Here we have 11 crystals of space group P3m1, and we want the one whose volume per atom is 13.086 Å³, give or take 0.500 Å³. The volume per atom of each candidate gets calculated with r2SCAN in VASP, one after the other.

Already known for each candidate is its mean atomic mass, shown below.

| candidate | mean atomic mass (u) |
|---|---|
| SnC | 65 |
| Hf3Ta3C4 | 113 |
| Ta2CrMoP4 | 79 |
| TiNb2WC4 | 58 |
| InAu2SnSb | 150 |
| TiWSi2C4 | 42 |
| MgZn2O3 | 34 |
| Nb2Cu3Ag | 81 |
| Ga3InN4 | 48 |
| Al5InN6 | 28 |
| Hg3Te2Se | 156 |

Going by earlier results for crystals of space group P3m1, those whose mean atomic mass is higher mostly have a volume per atom that is larger. That steers the next pick. We start with MgZn2O3, whose volume per atom comes out as 11.844 Å³. The result lies below the target. The next candidate therefore has a higher mean atomic mass, namely TiWSi2C4 at 42 u, and gives 11.693 Å³. So TiWSi2C4 is a step the wrong way, which tells us there's more to this than the mean atomic mass. As the result falls short of the target, the next candidate has a higher mean atomic mass. This is Ga3InN4, at 48 u, which gives 12.442 Å³. This undershoots. The search turns to TiNb2WC4, whose mean atomic mass is higher at 58 u. The result is 12.750 Å³. Here we have it: this crystal is the one we wanted.